The share of Hf replaced by Zr that gives Hf4Nb2C3N3 (Pm) a chosen lattice parameter b

For Hf4Nb2C3N3 (Pm), the lattice parameter b depends on share of Hf replaced by Zr. The aim is a value of 3.2382 Å, within 0.0020 Å. The calculations are done with PBE in CP2K 2026.2. The settings at which a calculation may be performed are restricted to 0, 25, 50, 75 and 100 %.

At 0 %, the first run yields 3.2197 Å. The first value was too low. It came from a setting at the end of the range. Every other setting lies on the same side. We try 50 % and get 3.2382 Å. This result is within the tolerance. In total the search used two runs.